The task is to find a crystal with a volume per atom of 31.341 Å³, within 0.700 Å³. There are 9 crystals of space group P3m1 to choose from. We calculate them one by one with PBEsol in GPAW.

Each candidate's mean atomic mass is known in advance. It is listed below.

```
candidate     mean atomic mass (u)
TiSi3C4                      22.52
MgPb2SeS2                    96.97
In2BiP                      117.40
TiMo2SiC4                    39.49
TaMoAsC                      90.96
TaSi2SnC2                    63.31
AlGa2P3                      43.23
ScZr2Hf2AlN2                 79.92
AlGaSb4As6                   86.11
```

For crystals of space group P3m1, earlier results link mean atomic mass and volume per atom. Where the mean atomic mass is higher, the volume per atom is mostly larger too. This helps us pick candidates.

1. We begin with AlGaSb4As6 and obtain 29.346 Å³.
2. The value is below the target. Next comes MgPb2SeS2, whose mean atomic mass is higher at 96.97 u. The result is 23.808 Å³.
3. This goes against our guide. The result for MgPb2SeS2 is further from the target. Clearly the mean atomic mass does not decide everything. The search goes on. With the value below the target, a candidate with a higher mean atomic mass is needed, and In2BiP (117.40 u) gives 30.987 Å³.

With this crystal the search is complete.